For GaN (zinc blende), which biaxial strain in the (110) plane gives a density of 5.89 g/cm³, to within 0.01 g/cm³? Calculations with r2SCAN, run in VASP, will tell us. Calculations are possible at 0, +1, +2 and +3 %, but not at any setting in between.

A first run at 0 % yields 6.08 g/cm³. At this stage the value is too high. We know that stretching a crystal usually lowers its density, so we move to +2 % and obtain 5.90 g/cm³. This is within the tolerance, so the search stops here.